Dependence of the volume per atom of FeCo2Ni (P4/mmm) on strain along [100] under uniaxial stress

The target is a volume per atom of 10.187 Å³ for FeCo2Ni (P4/mmm), to within 0.005 Å³. The setting varied is strain along [100] under uniaxial stress, and each run uses LDA in VASP. Calculations are available only at the following settings: -2, -1, 0, +1 and +2 %.

At 0 %, the starting point, the result is 10.136 Å³. The value so far is too low. Since stretching a crystal usually gives it more volume, the next setting is +2 %, on the side this points to. It gives 10.189 Å³. Here the result is close enough to 10.187 Å³ to fall within the tolerance, which ends the search. For exactly 10.187 Å³, interpolating between runs gives a setting of about +1.92 %.